The maximum zone-centre phonon frequency without LO shift of crystals that contain ruthenium: selecting a candidate with a desired value

Which of 12 crystals that contain ruthenium has a maximum zone-centre phonon frequency without LO shift of 1733.8 cm⁻¹, to within 10.0 cm⁻¹? To answer this, the maximum zone-centre phonon frequency without LO shift is calculated with PBEsol in VASP for one candidate at a time. Earlier calculations provide the mean nearest-neighbour distance for every candidate, as given in the following table.

```
candidate    structure  mean nearest-neighbour distance (Å)
Tl2Ru             Fddd                               2.7573
NiRu              R-3m                               2.5565
Al3Ni2Ru        P4/mmm                               2.5090
Ru3Ge       Cu3Au type                               2.6804
Ta2AlRu         I4/mmm                               2.7254
Al2NiRu         P4/mmm                               2.5348
Ba2RuH6          Fm-3m                               1.9649
TiNbRu2         P4/mmm                               2.6506
NiRu2            P-3m1                               2.5903
CoNiRu2Si4        Cmmm                               2.4641
Ti2RuSi2        P4/mbm                               2.4443
PtRhRu2         I4/mmm                               2.6741
```

Previous results for crystals that contain ruthenium indicate that the maximum zone-centre phonon frequency without LO shift is mostly lower where the mean nearest-neighbour distance is larger. This relation informs the selection.

The first candidate is Ru3Ge, for which the maximum zone-centre phonon frequency without LO shift comes out as 213.6 cm⁻¹. To raise the result, the search moves to a smaller mean nearest-neighbour distance, selecting Ba2RuH6 (1.9649 Å). The value obtained is 1735.2 cm⁻¹. The result matches the target of 1733.8 cm⁻¹, so this crystal is the one sought.